# TiH2 (fluorite): finding the pressure for a given lattice parameter a

Target: a lattice parameter a of 4.317 Å for TiH2 (fluorite), within 0.004 Å. Variable: pressure. Method: LDA in Quantum ESPRESSO 7.5. The calculations can be done at 0, 3, 6 and 9 GPa and at no other setting.

The search begins at 0 GPa, with a result of 4.343 Å. Because pressure usually shortens the lattice parameters and the current value is too high, the next setting to try is 6 GPa. This yields 4.293 Å. By a linear estimate the target lies near 3.1 GPa. The nearest setting available is 3 GPa. Result: 4.317 Å. The result is close enough to the target 4.317 Å. No further run is needed.